Among 12 crystals of four elements, we search for one with a band gap of 5.53 eV, within 0.20 eV, calculating each candidate in turn with HSE06 in VASP. A prior relaxation with PBE fixes the crystal structures used here.

The mean atomic mass of every candidate is already known, as the table below lists.

```
candidate    structure  mean atomic mass (u)
ZrTiGe2O6         Amm2                    38
Li2TaNbO6           C2                    38
Ge2SnTeS2         P3m1                    76
TiCd2GeO6           R3                    44
AlInSbAs            Pm                    85
TaTlPb2O6        Fm-3m                    90
NaLaZr2O6         Imm2                    44
Zn2Cd2Te3Se       Fmm2                   102
AlGa2Sb2P         P3m1                    73
Na2YAuCl6        Fm-3m                    54
YScAl2O6         P-3m1                    28
Ge2SnTe2Se        P3m1                   100
```

Among crystals of four elements, a higher mean atomic mass mostly goes with a smaller band gap, according to earlier results. The search uses this to pick its next candidate.

First up is Na2YAuCl6, yielding 3.26 eV. The result falls short. The next candidate, ZrTiGe2O6, has a lower mean atomic mass of 38 u and yields 2.56 eV. Against expectation, ZrTiGe2O6 takes the result further from the target. The mean atomic mass clearly does not settle everything, and the search goes on. Since the value lies below the target, we choose YScAl2O6 for its lower mean atomic mass, 28 u. Its result is 5.49 eV. This is the crystal the search is after, found after three runs.